## Uniaxial stress of GaInN2 (P-4m2) versus strain along [001] under uniaxial stress: search for a target value

For GaInN2 (P-4m2), the strain along [001] under uniaxial stress giving a uniaxial stress of -1.719 GPa (within 0.200 GPa) is determined by PBEsol calculations in Quantum ESPRESSO. Runs can be made at -2.4, -1.2, +1.2 and +2.4 % and at no other settings.

The first run, at +2.4 %, gives 3.228 GPa. Because more stretching needs more tensile stress, a value that is too high points to the next setting, +1.2 %. It gives 1.625 GPa. A linear estimate from the last two runs gives about -1.3 %. The closest setting available is -1.2 %, which yields -1.313 GPa. The direction was right, the step too short. A run further on, at -2.4 %, gives -2.442 GPa. With the target of -1.719 GPa falling between the results for the neighbouring settings -2.4 % and -1.2 %, and neither within tolerance, the search ends without a match. The best available setting is -1.2 %, giving -1.313 GPa. The target would be reached at about -1.6 % on a straight line between the two.